**Electron affinity target across films that contain phosphorus**

Search across 9 films that contain phosphorus. Target electron affinity: 4.421 eV ± 0.050 eV. Each candidate is run with PBEsol in VASP.

For each candidate, band gap is already known from earlier calculations:

```
candidate          crystal structure    film  band gap (eV)
AlGaIn3P5(11-20)                 R3m   6.1 Å            0.5
CdSiP2(110)                    I-42d  18.0 Å            1.1
AlGa2AsP2(010)                  Imm2   3.9 Å            1.8
Al3In2AsP4(11-20)                R3m   4.0 Å            2.0
Al3GaInP5(11-20)                 R3m   5.9 Å            0.5
InP(10-10)                  wurtzite   3.6 Å            1.7
Al4SbAsP2(11-20)                 R3m   8.0 Å            0.8
In5As3P2(11-20)                  R3m   8.5 Å            1.0
Ag3SnP7(010)                  P2_1/m  16.5 Å            0.2
```

For films that contain phosphorus, a larger band gap has mostly gone with a smaller electron affinity in earlier results. That trend steers the selection.

Run 1, Ag3SnP7(010): 4.870 eV.

Result too high. Next candidate Al4SbAsP2(11-20), band gap 0.8 eV, larger than before. Result 4.374 eV.

Al4SbAsP2(11-20) meets the target with 4.374 eV, after two runs.